## Finding the strain along [001] under uniaxial stress that gives GaInSbN (Pmc2_1) a chosen transverse strain

Using VASP with r2SCAN, we search for the strain along [001] under uniaxial stress at which the transverse strain of GaInSbN (Pmc2_1) equals -0.60 % within 0.06 %. The set of available settings is limited to -2, -1, +1 and +2 %.

Starting at -1 %, we obtain 0.32 %. The value so far is too high. Since a crystal that is stretched in one direction usually shrinks across it, the next setting should be +2 %, which gives -0.59 %. As this falls within the tolerance, we stop the search, having made two runs in total.